I want to find the strain along [1-100] under uniaxial stress at which AlInO3 (R32) has a band gap of 2.43 eV, to within 0.01 eV. The runs use PBEsol in VASP 6.6.1. Runs are possible only at the following settings: 0, +0.75, +1.5 and +2.25 %.

The first run, at 0 %, gives 2.47 eV.

The starting point was the extreme setting, and the value it produced was too high. Because no setting lies further out, the remaining candidates are all on one side. Running +0.75 % gives 2.43 eV. With this result inside the tolerance, the search is complete after two runs.